Our goal is a crystal with a minimum direct gap of 1.366 eV, within 0.090 eV, chosen from 13 crystals that contain indium. The calculations use r2SCAN+rVV10 in VASP, and we run them for one candidate at a time. The crystal structures used here were relaxed beforehand with a different method, PBE. The following table gives the mean atomic mass of each candidate. These values are known before the search begins.

```
candidate   structure  mean atomic mass (u)
ScGa6InN8        R-3m                 43.14
Mg2InTlH6      P4/mmm                 37.39
Sc8AlInN10       R-3m                 32.08
AlGa4InN6        P3m1                 42.06
AlInSbP          Pmm2                 73.63
InAlN2         Pna2_1                 42.45
Y2Sc2InN5      I4/mmm                 45.26
AlInS3       P6_3/mmc                 47.60
ScInO3         I4/mcm                 41.55
GaIn3P4         P-43m                 67.26
AlGaIn2O6          R3                 42.23
MgHfIn2O6       P-6m2                 52.84
LiMg6InO8      P4/mmm                 24.72
```

When we choose among the candidates, a pattern from earlier results helps. In crystals that contain indium, those with a higher mean atomic mass mostly have a smaller minimum direct gap.

To begin, we calculate Mg2InTlH6 and obtain a minimum direct gap of 2.252 eV. To bring the value down, a crystal with a higher mean atomic mass is needed. MgHfIn2O6, with a mean atomic mass of 52.84 u, gives 0.507 eV. Joining the last two results with a straight line points to a mean atomic mass near 45.23 u. We choose Y2Sc2InN5, whose mean atomic mass of 45.26 u is closest, and get 0.710 eV. Too low, so next comes ScInO3 with a lower mean atomic mass of 41.55 u, giving 1.786 eV. From a straight line through the two most recent results, we aim for a mean atomic mass of about 43.00 u. The nearest candidate left is ScGa6InN8, at 43.14 u, and the calculation gives 1.373 eV. This lies close enough to 1.366 eV, so the search ends with this crystal after five runs.